I looked for the biaxial strain in the (100) plane that brings the in-plane stress of PtRhMo2 (Pmm2) to −5.4 GPa, within 0.6 GPa, using PBEsol in VASP and trying one setting after another. The settings open to us are -1.6, -0.8, +0.8 and +1.6 %, and no other values can be run.

To begin with I tried +1.6 %, which gave 6.1 GPa. Since the value was too high and more stretching needs more tensile stress, the sensible next step was −0.8 %. It gave −3.0 GPa. A straight line through the last two runs reaches the target at about −1.43 %, and the nearest setting available is −1.6 %, which gave −5.7 GPa. Since this lies within the tolerance, the search was complete after three runs.